### Screening crystals of space group I-42m for a target density

Which of 10 crystals of space group I-42m has a density of 4.502 g/cm³, within 0.100 g/cm³? We calculated the density with PBEsol in Quantum ESPRESSO, one candidate at a time.

The known values of the mean atomic mass for the candidates are given in the following table.

```
candidate     mean atomic mass (u)
FeCu2GeS4                       48
MgZn3Se4                        67
Ba6AlGaO10                      60
AgIO4                           50
BaSrHf2O6                       68
AlCd2AgSe4                      84
ZrHfNb2O8                       49
K6ZnCdH10                       23
Mg2Sc2GaInC4                    37
KTi2BiO6                        44
```

Earlier results establish a tendency within crystals of space group I-42m: those with a higher mean atomic mass mostly have a higher density. The candidates were chosen with this in mind.

We began with Mg2Sc2GaInC4, for which the density is 4.085 g/cm³. To raise the result, we selected a crystal with a higher mean atomic mass: FeCu2GeS4, at 48 u. Its calculation yields 4.481 g/cm³. This crystal thus satisfies the target of 4.502 g/cm³ within the tolerance and is the one sought.